Aim: to find which of 11 crystals that contain sulfur has a minimum direct gap of 3.11 eV, within 0.20 eV. The minimum direct gap is calculated with HSE06 in VASP 6.6.1, one candidate at a time. No relaxation was performed at this stage. The structures had already been relaxed with r2SCAN.

Already available for all candidates is the mean atomic mass, tabulated below.

| candidate | structure | mean atomic mass (u) |
|---|---|---|
| In2SeS2 | Imm2 | 74.55 |
| LiTaS3 | R3c | 56.81 |
| B2CS | I-42d | 16.42 |
| Rb2ZnSeSO6 | R-3m | 40.30 |
| Ba2MgWS6 | Fm-3m | 67.52 |
| Ge6Te2Se3S | C2/m | 80.00 |
| Sn2Pb3S5 | C2/m | 101.93 |
| Zn2SeS | P3m1 | 60.45 |
| Ca2SeS | P-4m2 | 47.80 |
| Zn4Se3S | P-43m | 66.31 |
| LaScB2S6 | R-3 | 39.78 |

For crystals that contain sulfur, previous results show that the minimum direct gap is mostly smaller where the mean atomic mass is higher. The next candidate is chosen with this in mind. The first candidate is Zn2SeS, and its minimum direct gap comes out at 2.65 eV. Below target. Next: LiTaS3, lower mean atomic mass (56.81 u). Result: 1.66 eV. Deviation from the rule for LiTaS3: result further from target. The mean atomic mass is not all that counts. Search continued. Since the value lies below the target, LaScB2S6 is chosen for its lower mean atomic mass of 39.78 u. Its result is 3.20 eV. That identifies the crystal in question, and the search stops here.